This search looks for the share of Ta replaced by Nb that gives TaVN2 (P-6) a density of 8.001 g/cm³, within 0.200 g/cm³. All runs use PBEsol in VASP. The available settings are 0, 33.3, 66.7 and 100 %. No others can be run.

Run 1, at 33.3 %: 9.269 g/cm³. Above target. With one point the trend is unknown, so 0 % is tried next. Result: 10.445 g/cm³. The last two points on a straight line give about 69 % for the target. The run goes to 66.7 %, the nearest option, and gives 8.099 g/cm³. This is close enough. The search is complete after three runs.